Which of 10 films with (001) faces has an electron affinity of 3.61 eV, within 0.06 eV? To find out, we run PBEsol calculations in GPAW, one candidate per run.

Here is the mean nearest-neighbour distance for every candidate, taken from earlier calculations:

| candidate | crystal structure | film | mean nearest-neighbour distance (Å) |
|---|---|---|---|
| SiGeO4(001) | P-42_1m | 16.7 Å | 1.804 |
| CsAgCl2(001) | – | 14 Å, Ag at the surface | 2.783 |
| Cs2KI3(001) | – | 10 Å, Cs at the surface | 3.502 |
| GeTe(001) | rock salt | 6.4 Å | 2.671 |
| TiCu4S4(001) | I-42m | 15.7 Å | 2.283 |
| BaTiAg2Se4(001) | I222 | 4.2 Å | 2.546 |
| TiO2(001) | Pnma | 13.5 Å | 1.836 |
| Sr3Pb2S5(001) | – | 15 Å, Pb at the surface | 2.864 |
| ZnP2(001) | P4_32_12 | 13.8 Å | 2.225 |
| PbS(001) | rock salt | 14.7 Å | 2.817 |

Earlier results for films with (001) faces show that those with a larger mean nearest-neighbour distance mostly have a smaller electron affinity, so we use that to choose.

The first candidate is BaTiAg2Se4(001), and it gives 4.05 eV.

The value is too high. A crystal with a larger mean nearest-neighbour distance is taken next, CsAgCl2(001) (2.783 Å), and gives 4.90 eV.

So CsAgCl2(001) is a step the wrong way, which tells us there's more to this than the mean nearest-neighbour distance. We continue with Cs2KI3(001), whose mean nearest-neighbour distance is larger at 3.502 Å, because the last result is too high. This yields 1.01 eV.

From a straight line through the last two results, we'd want a mean nearest-neighbour distance around 3.021 Å. That points to Sr3Pb2S5(001) (2.864 Å), with a result of 3.42 eV.

Drawing a straight line through these two points, the target falls near a mean nearest-neighbour distance of 2.814 Å. Closest among the remaining crystals is PbS(001) (2.817 Å), which gives 3.65 eV.

Here we have it: this crystal is the one we wanted.